At which biaxial strain in the (0001) plane does the mean nearest-neighbour distance of Ti3CN2 (P-3m1) reach 2.135 Å, within 0.001 Å? MACE-MPA-0 calculations in MACE answer this. Runs are possible at -0.8, 0, +0.8 and +1.6 %, and at no other setting.

We begin with 0 %. The result is 2.119 Å. We know that stretching a crystal usually moves its atoms apart. With the current value too low, this points to +1.6 %, which yields 2.135 Å. That is close enough to the target 2.135 Å, and the search ends. It takes two runs in total.